### Finding the right strain along [0001] under uniaxial stress for a chosen transverse strain in Ti (P6/mmm)

Calculations with PET-MAD-S 1.6, run in UPET 0.3.1, are used here to find the strain along [0001] under uniaxial stress that brings the transverse strain of Ti (P6/mmm) to 0.31 % within 0.03 %. Runs are possible at -1.5, -0.75, +0.75 and +1.5 %, and at no other settings.

The search opens at +0.75 %, with a result of -0.14 %.

The result so far is too low, and physics points the way: a crystal that is stretched in one direction usually shrinks across it. Moving accordingly to -1.5 % gives 0.30 %. Close enough: the search is complete.